## Search over biaxial strain in the (001) plane for a chosen minimum optical phonon frequency of Zn2CoAg (P4/mmm)

Question: at which biaxial strain in the (001) plane does the minimum optical phonon frequency of Zn2CoAg (P4/mmm) reach 86 cm⁻¹, within 1 cm⁻¹? Answered with PW91 calculations in SIESTA 5.4.2. Runs are limited to -1, -0.5, 0, +0.5 and +1 %.

At 0 % the calculation gives 91 cm⁻¹. Too high. One run does not show which way to go, so a second run is made at -0.5 %: 90 cm⁻¹.

Continuing in the same direction to -1 % gives 85 cm⁻¹. This meets the target within the tolerance, and no further runs are needed. Between the runs, an interpolation puts exactly 86 cm⁻¹ at about -0.900 %.

The full set of runs follows, in order of execution.

```
strain (%),min. optical phonon at Γ (cm⁻¹)
0,91
-0.5,90
-1,85
```